# Finding the share of Cl replaced by Br that gives LiCl (rock salt) a chosen Young's modulus

The question here is at which share of Cl replaced by Br the Young's modulus of LiCl (rock salt) reaches 53.88 GPa, within 0.70 GPa. I answered it with r2SCAN calculations in GPAW. Runs are possible only at the following settings: 0, 25, 50, 75 and 100 %.

At 75 %, the first run gives 49.20 GPa. This value is too low. One run does not show which way to go. So a second run is made at 25 %. It gives 55.76 GPa.

Following a straight line through the last two points, the target lies near 39 %. The next run is therefore at 50 %. It gives 52.10 GPa. The target of 53.88 GPa cannot be met with the available settings. It lies between the results of the neighbours 25 % and 50 %. Both results are outside the tolerance. The nearest is 50 %, at 52.10 GPa. The target would be reached at about 38 % on a straight line between them.